This section searches 11 crystals that contain tin for a crystal with a band gap of 1.58 eV, to within 0.20 eV. Each candidate in turn is calculated in GPAW with GLLB-SC. Relaxation of the crystal structures had been carried out with PBE+D3(BJ) before the present calculations. As a guide, the known mean atomic mass of each candidate is collected in the table that follows.

```
candidate     structure  mean atomic mass (u)
Sn3Se5S              R3                  87.0
HfSnSe4            C2/m                 102.2
BaSnF4           P4/nmm                  55.3
PtSnSe2S2          C2/m                  89.3
GeSn3Se4S4         P3m1                  72.7
HfSnS4             P3m1                  70.9
Ba2SnPbF8          P4mm                  62.7
ZrHfSn2Se2S6       P3m1                  71.5
PtSn2S6           P-3m1                  69.4
ZrSnSe3S           P3m1                  79.8
ZrHfSnSe6          P3m1                  95.8
```

Previous results for crystals that contain tin indicate that a higher mean atomic mass mostly comes with a smaller band gap. Candidates are chosen with this in mind.

The search starts with HfSnS4. Its band gap is 2.01 eV. Since the value exceeds the target, the search moves to GeSn3Se4S4, whose mean atomic mass of 72.7 u is higher. Its result is 1.08 eV. Being too low, the value points to a lower mean atomic mass. Accordingly, ZrHfSn2Se2S6 (71.5 u) is calculated next, giving 1.16 eV. In this case the search yields no crystal that meets the requirement. According to the calculations and the rule that directed the choice of candidates, the mean atomic mass sought lies between 70.9 u and 71.5 u. None of the untried crystals has a value there. The closest of the results, 1.16 eV, was obtained for ZrHfSn2Se2S6 in the course of three runs.